The aim was to find which of 11 crystals of four elements had a maximum zone-centre phonon frequency without LO shift of 410.24 cm⁻¹, within 20.00 cm⁻¹. The maximum zone-centre phonon frequency without LO shift was calculated for one candidate at a time with PET-OMat-S in UPET 0.3.1.

The bulk modulus of each candidate was known from earlier calculations and is listed below.

```
candidate	bulk modulus (GPa)
ZrHfTiN3 (C2/m)	236.48
Al2Ga3Sb2P3 (R3m)	59.52
ScVB2O6 (R-3)	166.79
FeCo2NiB4 (Pm)	282.15
LiMnSnO4 (Pmc2_1)	100.13
BaCoCuAs2 (I-4m2)	58.26
VW2CN2 (P3m1)	341.48
Mn4Fe3Pd3Pt2 (P2/m)	108.49
Sr2FeOsO6 (Fm-3m)	146.20
TiCo3Rh3Mo (P4mm)	219.69
CaZnCd2O4 (P3m1)	90.68
```

Among crystals of four elements, a higher bulk modulus mostly went with a higher maximum zone-centre phonon frequency without LO shift in earlier results, and the search made use of this.

First, CaZnCd2O4 was calculated, giving 507.58 cm⁻¹. The value exceeded the target, so the search moved to a lower bulk modulus, taking BaCoCuAs2 (58.26 GPa). It gave 227.20 cm⁻¹. From the last two results, a straight line pointed to a bulk modulus of about 79.42 GPa. The remaining crystal closest to this was Al2Ga3Sb2P3, with 59.52 GPa. Its result was 404.58 cm⁻¹. This was the crystal that had been looked for, and the search ended after three runs.